Using PET-MAD-S 1.6 in UPET, we searched for the biaxial strain in the (100) plane at which Ga3InP4 (Cm) has a volume per atom of 22.340 Å³, within 0.060 Å³. Only 0, +1.2, +2.4 and +3.6 % are available as settings for the runs.

A first calculation at 0 % yields 21.530 Å³. The current result is too low. Because stretching a crystal usually gives it more volume, the search moved to +1.2 %, which gave 21.921 Å³.

A straight line through the last two runs points to about +2.5 %. The run at +2.4 %, the nearest setting, gives 22.328 Å³. This is within the tolerance, and the search ends.